The target was a band gap of 3.847 eV, within 0.200 eV, and the candidates were 9 crystals that contain lithium. I calculated them one at a time with PBEsol in VASP.

For each candidate, the mean nearest-neighbour distance from earlier calculations is shown in the table.

| candidate | structure | mean nearest-neighbour distance (Å) |
|---|---|---|
| Li2AlRhO4 | P-3m1 | 1.82 |
| Li4PH | I4_1/a | 1.97 |
| LiFeSe2 | R-3m | 2.48 |
| LiInS | C2/m | 2.41 |
| Li5TaO5 | C2/m | 1.96 |
| Li2TaAsO6 | R3 | 1.88 |
| Li4I2O | I4/mmm | 2.21 |
| LiInW2O8 | C2/c | 1.89 |
| Li2CdGe2Sn | R3m | 2.65 |

In earlier results for crystals that contain lithium, the band gap was mostly smaller when the mean nearest-neighbour distance was larger, which I used to pick the next candidate. First I calculated Li2CdGe2Sn. Its band gap was 0.000 eV. The result fell short, so the next pick was Li5TaO5, which has a smaller mean nearest-neighbour distance (1.96 Å). That gave 3.751 eV. With this crystal inside the tolerance, the search was complete after two runs.